**A target density of states near the Fermi level among crystals of the WC type**

Target: a density of states near the Fermi level of 1.21 states/eV per atom, give or take 0.04 states/eV per atom. Candidates: 12 crystals of the WC type. Method: RPBE in SIESTA, one crystal per run. Earlier calculations give the volume per atom for each candidate, as follows.

<table>
<tr><th>candidate</th><th>volume per atom (Å³)</th></tr>
<tr><td>TaN</td><td>11.1</td></tr>
<tr><td>AlCu</td><td>14.0</td></tr>
<tr><td>AgIr</td><td>16.4</td></tr>
<tr><td>CoAg</td><td>15.3</td></tr>
<tr><td>WP</td><td>14.9</td></tr>
<tr><td>SiC</td><td>9.4</td></tr>
<tr><td>InAg</td><td>22.4</td></tr>
<tr><td>TaP</td><td>16.1</td></tr>
<tr><td>AgRu</td><td>16.4</td></tr>
<tr><td>MoP</td><td>14.8</td></tr>
<tr><td>MoC</td><td>10.5</td></tr>
<tr><td>WC</td><td>10.7</td></tr>
</table>

In earlier results for crystals of the WC type, volume per atom and density of states near the Fermi level mostly rise together: a larger volume per atom, a higher density of states near the Fermi level. That tells us where to look. First candidate: WP. Its density of states near the Fermi level comes out at 0.41 states/eV per atom. The result is below the target, so we move to a larger volume per atom. AgIr has 16.4 Å³ and gives 1.22 states/eV per atom. That fits, so the search stops with this crystal after two runs.